## Screening crystals of two elements for a target Debye temperature

I looked for a Debye temperature of 163.1 K, within 20.0 K, among 9 crystals of two elements. Each candidate was calculated in turn, using SevenNet-0 in SevenNet.

From earlier calculations, the candidates have the following volumes per atom.

| candidate | structure | volume per atom (Å³) |
|---|---|---|
| ScN | rock salt | 11.48 |
| CuAg | WC type | 15.23 |
| Ta3Mo2 | R-3m | 17.22 |
| AlIr | CsCl type | 13.75 |
| GaIr | CsCl type | 14.40 |
| Ge3C5 | P-43m | 10.24 |
| NbN | NiAs type | 10.95 |
| SiGe7 | P-43m | 23.17 |
| Al2Cu | antifluorite | 15.99 |

The choice follows a trend seen for crystals of two elements: where the volume per atom is larger, the Debye temperature is mostly lower.

The first candidate was AlIr. Its Debye temperature came out at 213.0 K. That is too high, so I picked a crystal with a larger volume per atom: GaIr, at 14.40 Å³. It gave 155.0 K. This one fits, so I stopped here.